Setting the band gap of HfSi2SnO8 (Pm) by adjustment of biaxial strain in the (001) plane

The task is to determine the biaxial strain in the (001) plane at which the band gap of HfSi2SnO8 (Pm) reaches 4.22 eV, within 0.01 eV. This is addressed by calculations with HSE06@PBE in GPAW. Structural relaxation was carried out in advance with PBEsol, not with the method used for the values reported here. Only the following settings can be evaluated: 0, +1, +2 and +3 %.

The starting point is 0 %. The result there is 4.28 eV. The opening run was placed at the end of the range and returned a value above the target. This leaves candidate settings on one side only. The run at +1 % follows and yields 4.26 eV. Drawing a straight line through the two most recent results gives an estimate of about +3.0 %. At +3 %, the nearest setting available, the value is 4.17 eV. From a straight line through the previous two points, the target should be reached at roughly +1.9 %. The next run, at +2 %, gives 4.22 eV. This meets the tolerance, and the search is complete after four runs.